This section searches 13 crystals of four elements for a formation energy of −0.7723 eV/atom, with a tolerance of 0.0900 eV/atom. The formation energy of each candidate is computed in turn with SIESTA 5.4.2 at the LDA level. From earlier calculations, the volume per atom of each candidate is known. The values are given in the following table.

```
candidate     structure  volume per atom (Å³)
Li2AuAsS4         P-42m                19.819
Ba2GePbO6        P4/mmm                13.880
Mg2CdC3N6          C2/m                11.279
Ge2SbAsTe5         P3m1                27.407
Zn2Hg3Pb3Se8       Cmm2                30.003
TaPtAs2Cl2           Pm                19.968
Hf3Co2RuB3         Amm2                11.615
TiNb2CN2           P3m1                10.210
ScAlSb2O6          Pmm2                12.230
Sc2HfNbAg4         Pmm2                17.567
Ga4InSb3P2         Imm2                25.647
KGaSO              Pmm2                19.672
Hf2MoSnS8          P3m1                19.699
```

The choice was guided by earlier results for crystals of four elements, in which a larger volume per atom mostly comes with a higher formation energy.

The first calculation is for TaPtAs2Cl2 and gives −0.5798 eV/atom. The value exceeds the target. Next is Sc2HfNbAg4, whose volume per atom is smaller, at 17.567 Å³. The result is −0.0494 eV/atom. For Sc2HfNbAg4, the result moved away from the target despite the rule of thumb. This indicates that volume per atom alone is not decisive. Because the result is too high, Hf3Co2RuB3 is calculated next, as its volume per atom of 11.615 Å³ is smaller. It gives −0.7954 eV/atom. The result matches the target of −0.7723 eV/atom, so this is the crystal sought. The search took three runs.